### Search over thickness of a hydrogen-capped film with (11-20) faces for a chosen minimum direct gap of Ge (P6_3/mmc)

The question for this entry: at which thickness of a hydrogen-capped film with (11-20) faces does the minimum direct gap of Ge (P6_3/mmc) reach 0.92 eV, within 0.10 eV? We answer it with PBE calculations in Quantum ESPRESSO 7.5. Runs are possible only at 4.1, 8.1, 12.2 and 16.2 Å.

We start at 4.1 Å and get 2.98 eV.

The first run sat at one end of the available range and came out too high, so only settings on one side remain. The next run uses 8.1 Å and gives 1.50 eV.

The last step went the right way but not far enough, so we go further, to 12.2 Å. It gives 0.85 eV.

This is close enough to the target of 0.92 eV, and the search stops after three runs.